### Minimum direct gap of Sc2GaIn2N5 (R3m) as a function of biaxial strain in the (0001) plane

At which biaxial strain in the (0001) plane does the minimum direct gap of Sc2GaIn2N5 (R3m) come to 1.336 eV, within 0.005 eV? Runs with LDA in SIESTA were made to find out. Before these calculations, the structures had been relaxed with PBEsol. No runs were possible between or beyond the listed settings, which were -1, -0.5, 0, +0.5 and +1 %.

At 0 %, the first run gave 1.363 eV. Too high so far. One run alone could not show the direction, and a second was made at -1 %, with 1.310 eV. From the last two runs, a linear estimate pointed to about -0.51 %. At -0.5 %, the nearest setting available, the result was 1.338 eV. With this the target was reached within the tolerance. The search took three runs in total.